We search 12 crystals that contain oxygen for a volume per atom of 12.877 Å³, within 0.200 Å³, calculating one candidate at a time with PBEsol in VASP 6.6.1. The following table lists the mean atomic mass of each candidate, which is already available.

\begin{tabular}{lr}
\hline
candidate & mean atomic mass (u) \\
\hline
ZnSn2O5 (Cmcm) & 47.85 \\
Ba3Sr2CaO6 (P-62m) & 60.28 \\
Na8HfO6 (R-3) & 30.56 \\
Sc4S3O3 (P2/m) & 32.40 \\
ReWO6 (Cmmm) & 58.26 \\
GaSiO3 (P-31m) & 29.16 \\
MgMnO2 (P2\_1/m) & 27.81 \\
Lu2Pb2O7 (Fd-3m) & 79.67 \\
Sr3LiIrO6 (R-3c) & 50.73 \\
MnFeO3 (R3c) & 31.76 \\
Al2SnPbO6 (I-42m) & 47.59 \\
GeSn3O8 (P2/m) & 46.40 \\
\hline
\end{tabular}

The choice is guided by earlier results for crystals that contain oxygen, in which a higher mean atomic mass mostly coincides with a larger volume per atom.

1. A first calculation for Sc4S3O3 gives 15.359 Å³.
2. Being above the target, this calls for a lower mean atomic mass. MgMnO2, at 27.81 u, gives 9.935 Å³.
3. Joining the last two results by a straight line gives about 30.30 u as the mean atomic mass for the target. Na8HfO6, with 30.56 u, is nearest among those left and gives 12.767 Å³.

This crystal satisfies the tolerance and is the one looked for, and the search concludes after three runs.